To find where the shear modulus of GaAlN2 (R-3m) equals 171.32 GPa within 0.70 GPa, we vary the strain along [0001] under uniaxial stress and calculate each setting with PBEsol in Quantum ESPRESSO 7.5. We compute this quantity only at -0.8, 0, +0.8 and +1.6 %.

The search begins at +0.8 %, which yields 175.51 GPa.

Being too high, this result needs a second run to indicate the direction. At +1.6 %, we obtain 170.90 GPa.

This run satisfies the tolerance and completes the search.

Interpolating between the runs places a value of exactly 171.32 GPa at about +1.527 %.